The density of Al2O3 (R-3c) is to be brought to 4.121 g/cm³, within 0.008 g/cm³, by adjusting the pressure. Each run is a rigid-ion Morse calculation in LAMMPS 22 Jul 2025. Only the settings 0, 3, 6, 9 and 12 GPa may be used for the runs.

A first run at 0 GPa gives 4.061 g/cm³. The last value was too low, and pressure raises the density. Accordingly, 6 GPa is tried next and yields 4.147 g/cm³. From the last two runs, a linear estimate puts the target at about 4.2 GPa. At 3 GPa, the nearest setting to this, the result is 4.105 g/cm³. No available setting meets the target. Settings 3 GPa and 6 GPa are adjacent and bracket 4.121 g/cm³, yet both miss it by more than the tolerance. The nearer result, 4.105 g/cm³, comes from 3 GPa, and a straight line between the two results crosses the target at roughly 4.1 GPa.